We ask at which share of Se replaced by S the lattice parameter b of Bi2Sb2Te3Se3 (single layer) reaches 7.3032 Å, within 0.0050 Å, and answer this with RPBE+D3 calculations in VASP 6.6.1. Runs are available at 0, 33.3, 66.7 and 100 % and at no other settings.

A first run at 100 % returns 7.2330 Å. Because the first run was already at a limit of the range and came out too low, the remaining choices all fall on one side. 66.7 % was next in line and produced 7.2608 Å. The result moved toward the target without reaching it, so the next run goes further, to 0 %. It yields 7.3417 Å. Following a straight line through the two most recent runs, we expect the target around 32 %. At 33.3 %, the nearest available setting, we obtain 7.3045 Å. The result falls within the tolerance, so this setting is the one we keep.